The question addressed here is at which biaxial strain in the (10-10) plane the volume per atom of LaAlO3 (R-3c) comes to 10.90 Å³, allowing a deviation of 0.02 Å³. Calculations with HSE06, run in VASP 6.6.1, are used to answer it. Runs can be carried out at -1, 0, +1 and +2 % and at no other settings.

The search begins at -1 %, where the result is 10.67 Å³. The value so far was too low, and since stretching a crystal usually gives it more volume, the search moved to 0 %, which gave 10.83 Å³. The last step went in the right direction but not far enough, so the next run is made further on, at +1 %, and gives 10.95 Å³. Between the neighbouring settings 0 % and +1 % the result passes the target of 10.90 Å³, but neither of them lands within the tolerance, and no setting satisfies the search. The nearest result belongs to +1 %, with 10.95 Å³. Interpolating linearly between the two gives an estimate of about +0.6 %.